The aim is to find, among 12 crystals of three elements, a crystal whose band gap is 0.480 eV within 0.100 eV. Each candidate is calculated in turn with LDA in Quantum ESPRESSO 7.5. The calculations start from structures already relaxed with r2SCAN. Already available for each candidate is its mean atomic mass, as follows.

```
candidate           mean atomic mass (u)
BaGe2O5 (P-1)                         45
Pb3TeSe2 (C2/m)                      151
MgGa2O4 (spinel)                      33
Zn2HgS3 (R3m)                         71
LiInO2 (I4_1/amd)                     38
RuWO4 (Cmmm)                          58
BaPdSe3 (P6_3/mmc)                    96
VCu3O4 (I-42m)                        38
GeC3O8 (C2)                           20
TaAl3Ag2 (P4mm)                       80
CaZn2Sb2 (P-3m1)                      83
GaIn2Sb3 (Imm2)                      111
```

Within crystals of three elements, mean atomic mass and band gap mostly move in opposite directions in earlier results, with a higher mean atomic mass giving a smaller band gap. This guides which candidate comes next.

The first calculation, for LiInO2, gives 1.869 eV. The result is too high. Next is TaAl3Ag2, whose mean atomic mass is higher at 80 u, and it gives 0.000 eV. The last two results, joined by a straight line, suggest a mean atomic mass of about 69 u. Among the remaining crystals, Zn2HgS3 at 71 u is closest. It gives 0.463 eV. This crystal is the one that was looked for, so the search ends here.